For SiO2 (P6_222), the biaxial strain in the (11-20) plane is varied until the minimum direct gap reaches 5.77 eV within 0.01 eV, with each run calculated by PBE in Quantum ESPRESSO. At settings other than -3, -1.5, 0 and +1.5 %, no runs could be done.

We start at 0 %, which gives 5.64 eV. This lies below the target. To find out which way to go, a second run is made at -1.5 %, and it gives 5.73 eV. The last step was in the right direction but too short. Continuing to -3 % gives 5.77 eV. The result lies close enough to 5.77 eV to count as a match, and the search stopped here.